This search targets a minimum direct gap of 2.52 eV, within 0.02 eV, for S (P3_121), varying the biaxial strain in the (11-20) plane. All runs use r2SCAN+D4 in the unnamed plane-wave code. Calculations are available only at the following settings: 0, +0.8, +1.6 and +2.4 %.

Starting at +0.8 %, the calculation returns 2.39 eV. This is below the target, and a single run does not show which way to go, so a second run is made at +1.6 %. It gives 2.27 eV. Linear estimation from the last two runs places the target near -0.07 %. The closest available setting, 0 %, gives 2.52 eV. This meets the target: at 0 %, the value is 2.52 eV, found after three runs.

The table below lists all runs described above, in the order in which they were made.

| strain (%) | minimum direct gap (eV) |
|---|---|
| 0.8 | 2.39 |
| 1.6 | 2.27 |
| 0 | 2.52 |